The maximum instantaneous d-shell moment of crystals that contain manganese: picking a crystal that meets a target

Let us find, among 8 crystals that contain manganese, one whose maximum instantaneous d-shell moment is 4.03 μB within 0.06 μB. We calculate the candidates one by one with PBEsol+DMFT in w2dynamics. All crystal structures were first relaxed with PBEsol, and the calculations were then done on those structures. The calculations assume a paramagnet at 600 K. From earlier calculations we already know the maximum lasting d-shell moment of every candidate:

| candidate | structure | max. lasting moment of a d shell (μB) |
|---|---|---|
| MnFe6Ge | P4/mmm | 2.364 |
| MnNiGe | P6_3/mmc | 2.783 |
| MnAg4Sn | R3m | 4.001 |
| MnPt7 | Cmmm | 3.913 |
| MnFeCo2Ni | Fmm2 | 1.730 |
| MnCr5 | Cmmm | 0.354 |
| Mn3CdGe2 | P6/mmm | 2.428 |
| MnFe2Si | Heusler | 2.666 |

Earlier results for crystals that contain manganese show that those with a larger maximum lasting d-shell moment mostly have a larger maximum instantaneous d-shell moment. We use this to guide the choice. We start with MnFeCo2Ni, which gives 2.57 μB. Being below the target, the result points to a larger maximum lasting d-shell moment. For MnAg4Sn (maximum lasting d-shell moment 4.001 μB), the calculation gave 4.05 μB. This crystal meets the target, and we have found it after two runs.